The question was at which thickness of a film with (10-10) faces the density of states near the Fermi level of Cd (hcp) came to 0.35 states/eV per atom, within 0.01 states/eV per atom. This was answered by RPBE+D3 calculations in VASP. Structures used here came from an earlier relaxation with PBEsol. Runs were possible only at 5.1, 7.6, 10.2 and 12.7 Å.

A first calculation at 5.1 Å gave 0.39 states/eV per atom. The result of the first run, made at an end of the range of settings, was too high. That left only the settings on one side. 7.6 Å was tried next and gave 0.37 states/eV per atom. Still short of the target after a step in the right direction, so the setting was moved on to 10.2 Å. Result: 0.35 states/eV per atom. The search ended here, since the result was inside the tolerance. Total: three runs.

The full list of runs, in order of execution, is given below.

| thickness (Å) | DOS within 0.4 eV of the Fermi level (states/eV per atom) |
|---|---|
| 5.1 | 0.39 |
| 7.6 | 0.37 |
| 10.2 | 0.35 |